**Search among crystals that contain hafnium for a given density**

The question is which of 10 crystals that contain hafnium reaches a density of 10.9 g/cm³, with a tolerance of 0.2 g/cm³. Candidates are calculated individually with PET-MAD-S 1.6 in UPET 0.3.1. Known values of mean atomic mass for all candidates are listed here.

```
candidate          structure  mean atomic mass (u)
Hf2SN                 P4/mmm                 100.8
ZrHf2SnSe8                P1                  99.9
HfRu               CsCl type                 139.8
ZrHfW2O8                C222                  63.8
Ba2HfNbO6             P4/mmm                  64.2
Hf4WN5                I4/mmm                  96.8
SrHfO3      cubic perovskite                  62.8
ZrHf2C3                 Immm                  80.7
ZrHfTi3N5               Imm2                  48.3
HfCuN2                  P3m1                  67.5
```

To steer the search, the trend from earlier results for crystals that contain hafnium is used. Where the mean atomic mass is higher, the density is mostly higher as well.

The search starts with HfCuN2, which gives 9.7 g/cm³.

The value falls short of the target, so the search moves to a higher mean atomic mass. ZrHf2C3, at 80.7 u, gives 10.5 g/cm³.

On a linear estimate, the target corresponds to a mean atomic mass of about 87.3 u. Among the candidates not yet tried, Hf4WN5 is closest with 96.8 u. Its result is 14.2 g/cm³.

Result of the search: no match. To meet the target of 10.9 g/cm³, the wanted crystal should have a mean atomic mass between 80.7 u and 96.8 u, judging from the computed values and the rule used to choose candidates. No untried candidate lies in this range. The best result was 10.5 g/cm³, for ZrHf2C3.